Finding a chosen transverse speed of sound among crystals of three elements

Goal: among 12 crystals of three elements, find one with a transverse speed of sound of 2.280 km/s (tolerance 0.100 km/s). Each candidate is calculated separately in MACE 0.3.16 at the MACE-MPA-0 level. Earlier calculations give the volume per atom of each candidate:

<table>
<tr><th>candidate</th><th>volume per atom (Å³)</th></tr>
<tr><td>NiSnSe (P2_13)</td><td>18.90</td></tr>
<tr><td>Ni2PdPt (R3m)</td><td>13.49</td></tr>
<tr><td>Fe2CoNi (Pmm2)</td><td>11.54</td></tr>
<tr><td>K2MgO2 (Immm)</td><td>18.68</td></tr>
<tr><td>AlAg6Sn (Pmm2)</td><td>18.30</td></tr>
<tr><td>Y2Sc5N7 (C2/m)</td><td>12.53</td></tr>
<tr><td>Al8Cu3Rh (C2)</td><td>15.07</td></tr>
<tr><td>Cu4PbP10 (R3m)</td><td>18.68</td></tr>
<tr><td>CsNa2Sb (Heusler)</td><td>32.98</td></tr>
<tr><td>Zn3CdO4 (P-43m)</td><td>13.45</td></tr>
<tr><td>Co2Ni3O5 (R-3m)</td><td>9.85</td></tr>
<tr><td>TiTaB2 (R-3m)</td><td>11.82</td></tr>
</table>

For crystals of three elements, earlier results link a larger volume per atom with a lower transverse speed of sound in most cases. Candidates are picked with this in mind.

1. Run 1 is Cu4PbP10. Result: 2.402 km/s.
2. Since the value is too high, a crystal with a larger volume per atom is chosen next. This is NiSnSe, with 18.90 Å³, and it gives 2.245 km/s.

Match found. The search ends with this crystal.